### Finding a crystal with the wanted bulk modulus among crystals that contain oxygen

The goal is a bulk modulus of 157.4 GPa, within 7.0 GPa, among 10 crystals that contain oxygen. We calculate candidates one by one with PET-OMAD-S+D3(BJ) in UPET 0.3.1.

The table below lists the volume per atom of each candidate from earlier calculations.

```
candidate            volume per atom (Å³)
GaBiTeO6 (P312)                      12.9
GeSn3O8 (R-3)                        10.3
GeO2 (P4_2/mnm)                       9.3
Na3LiVInO6 (P1)                      13.9
Li2BiPO6 (R3)                         9.9
NaTaO3 (P4/mbm)                      11.7
Na4SrCaV8O24 (P422)                  13.7
AlInO3 (R3m)                         10.8
LaOF (P4/nmm)                        16.4
ZrO2 (P4_2/nmc)                      10.9
```

For crystals that contain oxygen, earlier results link a larger volume per atom to a lower bulk modulus in most cases, and we pick candidates accordingly. We start with Na3LiVInO6, which gives 46.3 GPa. Since the value is too low, we try GeSn3O8, which has a smaller volume per atom (10.3 Å³). It gives 220.0 GPa. From the last two points, a straight line gave about 11.6 Å³ for the volume per atom at the target. NaTaO3, with 11.7 Å³, was nearest among those left and gave 148.6 GPa. A straight line through the last two results puts the target at a volume per atom of about 11.5 Å³. Of the crystals left, ZrO2 comes nearest, with 10.9 Å³. It gives 192.0 GPa. We close the search with four runs done and no hit. The wanted crystal should have a volume per atom between 10.9 Å³ and 11.7 Å³, according to the results and the search rule, but the list of untried candidates holds none in that range. The closest value belongs to NaTaO3, at 148.6 GPa.